The task is to find, among 14 crystals that contain molybdenum, one with a shear modulus of 46.5 GPa to within 7.0 GPa. I run LDA in SIESTA for one candidate after another.

From earlier calculations I already have the volume per atom for every candidate:

| candidate | structure | volume per atom (Å³) |
|---|---|---|
| AgMo3 | Cu3Au type | 15.12 |
| TaMoS4 | P-6m2 | 17.57 |
| WMoN2 | P6_3/mmc | 9.79 |
| TaMoS4 | Pmmn | 17.46 |
| Sr2CaMoO6 | Fm-3m | 13.46 |
| MoTeSe | R3m | 21.93 |
| ZrMoN2 | P-3m1 | 10.73 |
| HfMoS4 | P-6m2 | 18.40 |
| TiMoS4 | P-6m2 | 17.15 |
| MoN | WC type | 9.82 |
| NbMo | CsCl type | 16.06 |
| ZrMoCN | R3m | 10.94 |
| ReMoO6 | P4/mmm | 13.20 |
| HfMoN2 | P-3m1 | 10.49 |

Earlier results for crystals that contain molybdenum show that those with a larger volume per atom mostly have a smaller value of shear modulus. I use this to choose the next candidate. First I calculate HfMoN2 and get 214.1 GPa. That is too high, so I take a crystal with a larger volume per atom next: HfMoS4, whose volume per atom is 18.40 Å³. It gives 29.3 GPa. Drawing a straight line through the last two points, I expect the target near a volume per atom of 17.66 Å³. I take TaMoS4 (P-6m2), at 17.57 Å³ the nearest one left, and get 42.0 GPa. That matches the target of 46.5 GPa within the tolerance, and I stop after three runs.